### Finding a target formation energy among crystals that contain indium

Using LDA in SIESTA, I compute the formation energy of one candidate after another among 13 crystals that contain indium until one is at −0.66 eV/atom to within 0.02 eV/atom. Earlier calculations give the following mean nearest-neighbour distances for the candidates:

| candidate | structure | mean nearest-neighbour distance (Å) |
|---|---|---|
| In2Ni | I4/mcm | 2.672 |
| AlIn2Sb2As | P3m1 | 2.662 |
| In2Ni3Cu3Sb2 | Pmm2 | 2.472 |
| In4Au | Ccce | 2.820 |
| AlIn5N6 | P-4m2 | 2.092 |
| Ga3InTe4 | P3m1 | 2.601 |
| AlGaIn3N5 | R3m | 1.997 |
| AlGaIn4As6 | Cm | 2.542 |
| In2BP3 | Imm2 | 2.169 |
| In2PN | Cm | 2.254 |
| AlGaInP3 | Imm2 | 2.389 |
| AlIn5As2P4 | Cm | 2.472 |
| InP | rock salt | 2.725 |

Previous results for crystals that contain indium link a larger mean nearest-neighbour distance with a higher formation energy in most cases, and I choose the next candidate with that in mind. Candidate 1 is InP. Result: −0.03 eV/atom. That is too high, so next is a crystal with a smaller mean nearest-neighbour distance: AlGaIn3N5, at 1.997 Å. It gives −0.67 eV/atom. That matches −0.66 eV/atom within tolerance, so I have my crystal.